Of 10 crystals of space group P3m1, we looked for one with an elastic constant C13 of 8.5 GPa to within 0.4 GPa, calculating the elastic constant C13 with PBE+D3(BJ) in the unnamed plane-wave code for one candidate at a time. Values of formation energy for all candidates were already available from earlier calculations:

```
candidate  formation energy (eV/atom)
HfSeS                         -1.5111
Ge2SeS3                       -0.2960
Mg2BrCl3                      -1.9361
Zr2Te3Se                      -0.8747
Hf3SeS5                       -1.6319
Ge2Se3S                       -0.1938
ScInCS                        -0.3712
Sn2Se3S                       -0.4055
ScInSiS                       -0.6264
ScInGeS                       -0.7104
```

We relied on a trend seen earlier for crystals of space group P3m1, where those with a higher formation energy mostly also had a higher elastic constant C13. First, Mg2BrCl3 was calculated and gave 6.7 GPa. To bring the value up, we picked HfSeS, with a higher formation energy of -1.5111 eV/atom, and obtained 8.4 GPa. This was the crystal being looked for, and the search ended there.